Calculations with r2SCAN in VASP 6.6.1 are used to find the pressure at which the band gap of SnSiO4 (R-3m) equals 4.127 eV to within 0.030 eV. Runs can only be made at the following settings: 0, 2, 4 and 8 GPa.

A first run at 0 GPa gives a value of 3.545 eV. With 2 GPa, the next run gives 3.712 eV. This follows from the first run, which used the outermost setting and returned a value that was too low, so only one side of the range was left to search. The last two runs, joined by a straight line, point to roughly 7.0 GPa. Run at 8 GPa: 4.114 eV. The search ends here, since the result is close enough to the target. Total: three runs.